At what biaxial strain in the (100) plane does the in-plane stress of As3N5 (Imm2) come to -2.305 GPa, within a tolerance of 0.500 GPa? This is settled by calculations at the r2SCAN+rVV10 level in VASP 6.6.1. Calculations are, however, available only at -2.4, -1.2, +1.2 and +2.4 %, so the answer must be drawn from these settings alone.

We begin at +2.4 %, which gives 4.003 GPa. -1.2 % is the setting taken next. The reasoning is straightforward: the value is at present too high, and more stretching needs more tensile stress. At -1.2 % the calculation gives -2.534 GPa. With the target met to within the tolerance, nothing further is required.